To find the biaxial strain in the (010) plane at which Cd3TeO6 (P2_1/c) has a volume per atom of 12.98 Å³ (within 0.04 Å³), calculations were run with PET-MAD-S 1.6 using UPET. The data set contains runs for -3, -1.5, 0, +1.5 and +3 %, and for no other settings.

At 0 %, the first calculation gives 12.55 Å³. The value so far is too low. Since stretching a crystal usually gives it more volume, the next run uses +3 %, which gives 12.97 Å³. This is within the tolerance, and the search ends after two runs.